Finding the biaxial strain in the (0001) plane that gives MnNiP (P-62m) a chosen density of states near the Fermi level

RPBE calculations in VASP 6.6.1 are used to find the biaxial strain in the (0001) plane at which the density of states near the Fermi level of MnNiP (P-62m) equals 0.52 states/eV per atom to within 0.01 states/eV per atom. All calculations start from structures previously relaxed with LDA. Runs are available at -1.5, 0, +1.5 and +3 % and at no other settings.

The first run, at 0 %, gives 0.58 states/eV per atom. Since the result is above the target and one run gives no direction, we add a run at +3 %, which yields 0.69 states/eV per atom. Drawing a straight line through the last two points puts the target near -1.6 %. We run the closest available setting, -1.5 %, and obtain 0.53 states/eV per atom. This is within the tolerance, so the search is complete.